# How the lattice parameter c of CdSbS2Cl (Pnma) depends on share of Cd replaced by Hg: status of the search

For CdSbS2Cl (Pnma), I want to know at which share of Cd replaced by Hg the lattice parameter c equals 13.405 Å to within 0.070 Å. I run VASP with PBE at a series of settings to find out. For this question I am limited to the settings 0, 25, 50, 75 and 100 %, and I cannot place runs between them.

I started at 25 %, which gives 13.144 Å.

This is too low. One run does not tell me which direction to go, so I made a second run at 50 %, which gives 13.394 Å. The run at 50 % gives 13.394 Å, which meets the target. I needed two runs.